We look for the biaxial strain in the (001) plane at which CoGe (C2/m) has a volume per atom of 14.11 Å³, within 0.06 Å³. The runs use PBE in GPAW. The set of settings for which results can be obtained is limited to 0, +1.5, +3 and +4.5 %.

At 0 %, the first run yields 13.42 Å³. The current result is too low. It is known that stretching a crystal usually gives it more volume. The search therefore moves to +1.5 %, which yields 13.70 Å³. Fitting a straight line to the last two runs gives roughly +3.7 %. The closest setting is +3 %, where the value is 13.99 Å³. The value moved toward the target but did not reach it. Going further, to +4.5 %, gives 14.28 Å³. No setting meets the tolerance. The target 14.11 Å³ lies between the results for +3 % and +4.5 %, which are neighbours, but neither result is close enough. The closest is +3 %, with 13.99 Å³. A straight line between the two results reaches the target at about +3.6 %.